We want to find the biaxial strain in the plane normal to [001] at which the pressure of TiO2 (rutile) comes to 3.3 GPa, to within 0.3 GPa, using PBEsol calculations in the unnamed code. We can run the calculation at -3, -2.4, -1.8, -1.2 and -0.6 %, but not at settings between these values.

The search begins at -0.6 %, with a result of 1.5 GPa. Our current value was too low. Physics helps here: stretching a crystal lowers the pressure in it. That fixes the side of the next setting, -1.8 %, and the run there gave 4.7 GPa.

A straight line through the last two runs reaches the target at about -1.27 %. The nearest setting available is -1.2 %, and it gives 3.1 GPa. We stop here. At -1.2 % the result is 3.1 GPa, close enough to 3.3 GPa, and three runs were needed.